The aim here is to find the biaxial strain in its plane at which CaH2O2 (single layer) has a minimum optical phonon frequency of 240.80 cm⁻¹, to within 0.50 cm⁻¹, using MACE-MPA-0 in MACE 0.3.16. The calculations are limited to a fixed set of settings, namely 0, +0.75, +1.5 and +3 %.

We start at 0 %, which gives 250.48 cm⁻¹.

Next came +1.5 %, which gave 246.23 cm⁻¹. It was chosen because the first run, made at the outermost setting, had produced a value that was too high, leaving only the settings on one side.

A linear estimate through the two most recent results points to about +3.42 %. At +3 %, the nearest setting available, we get 240.74 cm⁻¹.

The result falls within the tolerance, which completes the search in three runs.